Calculations with PET-OMAD-S in UPET 0.3.1 are used to find the pressure at which the lattice parameter a of LaLuAl2O6 (P4/mmm) equals 3.6886 Å within 0.0030 Å. The choice is limited to 0, 2.5, 5, 7.5 and 10 GPa, since calculations are possible at these settings and at no others.

A first run at 0 GPa yields 3.7344 Å.

It is known that pressure usually shortens the lattice parameters. Because the current value is too high, the next run used 5 GPa and obtained 3.7035 Å.

By a straight line through the last two runs, the target lies at about 7.4 GPa. Taking the nearest setting, 7.5 GPa, the result is 3.6898 Å.

That result is within the tolerance, and the search stops after three runs.